# Matching a required Debye temperature within a set of crystals of space group I-42m

Search over 17 crystals of space group I-42m for a Debye temperature of 153.06 K, to within 7.00 K. Calculations: PBEsol in the unnamed plane-wave code, one crystal at a time.

Table of mean nearest-neighbour distances for the candidates, taken from earlier calculations:

```
candidate   mean nearest-neighbour distance (Å)
Al4GeSb2Te                               2.5443
Zn2AlCuTe4                               2.5809
Be2GaCuS4                                2.1561
Mg2GaAgS4                                2.3516
AlAgHg2Se4                               2.4966
Zn2GaAgS4                                2.3194
LiMg2GaS4                                2.3428
Li2CdSiTe4                               2.6028
Mg2InAgS4                                2.4584
Mg2InCuS4                                2.3565
NaMg2AlTe4                               2.7110
Mg2AlAgS4                                2.3385
ZnAg2SnS4                                2.3908
CdAg2SnTe4                               2.7522
Sc2CuAgS4                                2.3490
Ga2HgTe4                                 2.6746
Al4GeSb2Se                               2.5233
```

In earlier results for crystals of space group I-42m, a lower Debye temperature was mostly found together with a larger mean nearest-neighbour distance. This steers the choice.

1. First candidate: Sc2CuAgS4, Debye temperature 199.07 K.
2. Result above target. Next candidate Mg2InAgS4, whose mean nearest-neighbour distance of 2.4584 Å is larger. It gives 254.38 K.
3. Against the rule of thumb, Mg2InAgS4 ends up further from the target. Evidently the mean nearest-neighbour distance alone does not decide it. Continuing the search. Going to a larger mean nearest-neighbour distance because the value is too high: Ga2HgTe4, mean nearest-neighbour distance 2.6746 Å, result 167.53 K.
4. Linear estimate from the last two results: target near a mean nearest-neighbour distance of 2.7106 Å. Closest remaining candidate is NaMg2AlTe4 (2.7110 Å). Result: 158.62 K.

This is the crystal sought (target 153.06 K). Search stopped after four runs.